The question: at which pressure does the lattice parameter a of Sr2HfSnO6 (Fm-3m) reach 8.080 Å, within 0.004 Å? We answer it with r2SCAN calculations in VASP. Runs are possible only at 0, 2, 4 and 6 GPa.

We start at 0 GPa. The result is 8.166 Å. We try 4 GPa next, because the value is too high and pressure usually shortens the lattice parameters. The run gives 8.108 Å.

Draw a straight line through the last two points. It hits the target near 5.9 GPa. The next run is at 6 GPa and gives 8.080 Å. Close enough. The search stops after three runs.